In4BP5 (Cm), density. Want 4.554 g/cm³, within 0.010 g/cm³. Will scan biaxial strain in the (001) plane. GFN1-xTB calculations in tblite. Settings are limited to -2, -1, 0, +1 and +2 %. Other values cannot be run.

At 0 % the value is 4.476 g/cm³. So far the value is too low. We know that stretching a crystal usually lowers its density. That points to −2 %, which gives 4.571 g/cm³. Results at −2 % and 0 % bracket the target. Tried −1 %. Got 4.523 g/cm³. None of the settings gives a result within the tolerance. The target, 4.554 g/cm³, lies between the results of the neighbours −2 % and −1 %. −2 % is nearest, with 4.571 g/cm³. A straight line between them gives about −1.6 % at the target.